The question here is which of 10 crystals of four elements reaches a band gap of 2.168 eV, within 0.070 eV. Candidates are calculated one after the other with PBEsol+D3, using SIESTA 5.4.2. For each candidate, the volume per atom is already known from previous calculations. These values are listed below.

```
candidate,volume per atom (Å³)
GaIn3Se3S (P3m1),26.74
GaIn3Sb2As2 (P-4m2),29.86
AlInBiAs (Pmm2),29.72
KLaSn2O6 (P4/mmm),13.58
AlGa4As4P (Cm),22.26
AlAgSeS (I2_12_12_1),22.02
ZnCd5SeS5 (P31m),23.83
MgZnCdS3 (P3m1),21.91
AlGa3In2N6 (P31m),12.47
Al2Ga3InN6 (P31m),11.61
```

Among crystals of four elements, earlier results suggest that the band gap mostly falls as the volume per atom rises. The search uses this to choose the next candidate. The first candidate is AlInBiAs, and its band gap comes out as 0.000 eV. Too low, so the next choice is Al2Ga3InN6, whose volume per atom is smaller (11.61 Å³). The result is 2.178 eV. The search stops here, since this crystal is the one that was looked for.